Search among crystals of space group Pmm2 for a wanted formation energy

The question was which of 10 crystals of space group Pmm2 would give a formation energy of -1.628 eV/atom, with a tolerance of 0.070 eV/atom. Candidates were calculated one after the other with PBEsol in the unnamed code.

For all candidates, the mean atomic mass was available in advance, as listed in the following table.

| candidate | mean atomic mass (u) |
|---|---|
| CuPtMo2 | 112.6 |
| Ni3Au3Sn2 | 125.6 |
| Ga4SbAs2P | 72.7 |
| ZnCdSeS | 72.2 |
| CuAu5Sn2 | 160.7 |
| Ba2VCoO6 | 48.1 |
| TiSnPb2O6 | 67.7 |
| HfTa3Se7O | 107.5 |
| Ba10Al10InPb | 89.3 |
| LaNbPb2S3O3 | 79.0 |

We used a trend seen in earlier results for crystals of space group Pmm2: a higher mean atomic mass mostly went with a higher formation energy.

CuAu5Sn2 was taken first, and its formation energy came out at -0.062 eV/atom. That was too high, so a crystal with a lower mean atomic mass came next: Ba10Al10InPb, whose mean atomic mass was 89.3 u. It gave -0.337 eV/atom. The result was above the target, and we moved to a lower mean atomic mass with Ba2VCoO6 (48.1 u), which gave -2.345 eV/atom. The last two results, joined by a straight line, suggested a mean atomic mass of about 62.8 u. The next run was therefore for TiSnPb2O6, at 67.7 u, and gave -1.910 eV/atom. Drawing a straight line through the last two results gave a mean atomic mass of about 80.4 u for the target. We chose LaNbPb2S3O3, whose mean atomic mass of 79.0 u was nearest among those left, and obtained -1.601 eV/atom. This crystal met the requirement, and no further candidates were checked.